### Selecting crystals of space group P4/nmm that contain fluorine by their density

The aim was to find which of 11 crystals of space group P4/nmm that contain fluorine has a density of 3.8 g/cm³, within 0.1 g/cm³. Candidates were calculated one after another using PET-MAD-S 1.6 in UPET 0.3.1. For all candidates, the mean atomic mass is known in advance, as listed below.

```
candidate,mean atomic mass (u)
BaZnNF,58.9
CaClF,31.5
CsRbNaScF6,40.0
SrCaF4,33.9
CaBrF,46.3
SrZnNF,46.5
SrClF,47.4
BaAlGeF,64.0
PbIF,117.7
BaClF,63.9
SrBrF,62.2
```

For crystals of space group P4/nmm that contain fluorine, earlier results indicate that the density is mostly higher where the mean atomic mass is higher. The choice of candidates follows this trend.

The first calculation, for BaZnNF, gave 6.1 g/cm³.

To lower the result, the next candidate needed a lower mean atomic mass. CaClF, with 31.5 u, gave 3.0 g/cm³.

From the last two results, a linear estimate puts the target at a mean atomic mass of roughly 38.6 u. Among those left, CsRbNaScF6 is nearest with 40.0 u. It yielded 4.1 g/cm³.

A linear estimate from the last two results places the target near a mean atomic mass of 37.7 u. The closest remaining candidate is SrCaF4 (33.9 u), which gave 3.8 g/cm³.

It is therefore the crystal that was looked for. The search required four runs.